## Finding the strain along [1-100] under uniaxial stress that gives In3Au2Sn (R3m) a chosen volume per atom

For In3Au2Sn (R3m), what strain along [1-100] under uniaxial stress gives a volume per atom of 23.721 Å³ within 0.005 Å³? Calculations with PBEsol, done in VASP 6.6.1, will tell us. Keep in mind that the search is limited to the settings 0, +0.5, +1 and +1.5 %, because runs can only be carried out at these.

We begin at 0 % and obtain 23.660 Å³. The result so far is too low. Since stretching a crystal usually gives it more volume, the next setting should lie on the side that corrects this, so we ran +0.5 %, which gave 23.691 Å³. The last two runs define a straight line, and it meets the target at about +0.98 %. Since +1 % is the nearest setting we can use, we run there and find 23.722 Å³. This meets the target within the tolerance, and the search stops here. All together, three runs were made.